The pressure is to be found at which BeSe (zinc blende) has a minimum direct gap of 4.645 eV, within 0.030 eV. Calculations are done with PBEsol in Quantum ESPRESSO. No settings other than 0, 4, 8 and 12 GPa are available for runs.

First, 0 GPa is tried, giving 4.288 eV.

An extreme setting was used first and produced a result below the target. Only one side of the range is left to search. 4 GPa gave 4.629 eV.

This is within the tolerance of the target, and the search ends.